Among 17 crystals that contain carbon, we search for one with a minimum direct gap of 1.61 eV, within 0.20 eV, calculating each candidate in turn with LAK in VASP 6.6.1. We take the structures as relaxed with PBEsol and do not relax them again.

The search can draw on the mean atomic mass, known for all candidates and listed below.

| candidate | mean atomic mass (u) |
|---|---|
| VTlGeC (R3m) | 85 |
| LiCS2 (P2_1/c) | 21 |
| Ba2Ag2TeC (P-6m2) | 105 |
| SiC (zinc blende) | 20 |
| Sr6CSN2 (P4/mmm) | 60 |
| GeC (zinc blende) | 42 |
| SrCO3 (Pnma) | 30 |
| Si7SnC8 (P3m1) | 26 |
| Si4SnC5 (R3m) | 29 |
| TiC (P6_3mc) | 30 |
| Si3Ge3PbC (Cm) | 65 |
| SrC2S2N2 (C2/c) | 29 |
| VInC2 (R3m) | 47 |
| Si5CN8 (I-4) | 19 |
| SiCO4 (C2) | 17 |
| HfSiC2 (P6_3mc) | 58 |
| Si5Ge5SnC (Cm) | 53 |

The search draws on a trend in earlier results for crystals that contain carbon. Those with a higher mean atomic mass mostly show a smaller minimum direct gap. We begin with Si7SnC8, which gives 3.16 eV. Too high. We turn to GeC, whose mean atomic mass is higher at 42 u, and obtain 4.31 eV. GeC goes the wrong way, which shows that the mean atomic mass alone does not decide the outcome. We carry on. To bring the value down, we try VTlGeC, with a mean atomic mass of 85 u, which is higher. It returns 0.98 eV. That is too low, so we pick a crystal with a lower mean atomic mass: Si3Ge3PbC, with 65 u. It gives 0.48 eV. The value for Si3Ge3PbC moves the wrong way. Other factors besides the mean atomic mass are at work, so we keep searching. Since the value lies below the target, we choose Si5Ge5SnC for its lower mean atomic mass, 53 u. Its result is 0.71 eV. The result falls short. The next candidate, VInC2, has a lower mean atomic mass of 47 u and yields 1.49 eV. This is the crystal the search is after, found after six runs.